PBEsol calculations in VASP 6.6.1 locate the biaxial strain in the (001) plane that gives HfNbPb2O6 (P4/mmm) an in-plane stress of 5.3 GPa, within 0.6 GPa. The setup permits calculations at -1.5, -0.75, +0.75 and +1.5 % and at no other settings.

At -1.5 %, the first run yields -6.4 GPa. The current result is too low, and more stretching needs more tensile stress. The search therefore tries +0.75 % next and obtains 2.7 GPa.

A linear estimate from the last two results points to roughly +1.39 %, so the next run goes to +1.5 %, the closest available setting, and returns 5.1 GPa. This lies within the tolerance around the target of 5.3 GPa, so the search stops after three runs.